The question for this part of the work was at what strain along [010] under uniaxial stress the volume per atom of TiNb3O8 (Cmmm) comes to 11.682 Å³, within 0.010 Å³. We answered it with MACE-MPA-0 calculations in MACE. Only the settings -4.5, -3, -1.5 and 0 % were available for runs, and no values between them have been computed.

A first run at 0 % yielded 11.853 Å³. The value obtained so far was too high, and since stretching a crystal usually gives it more volume, the search moved to −1.5 %, which gave 11.764 Å³. Drawing a straight line through the two most recent results puts the target near −2.9 %. We therefore chose −3 %, which is as close as the settings allow, and found 11.686 Å³. Since this is within the tolerance, the search was complete.

The following table gathers the runs covered so far and keeps them in the order in which they were done.

```
strain (%)  volume per atom (Å³)
0                         11.853
−1.5                      11.764
−3                        11.686
```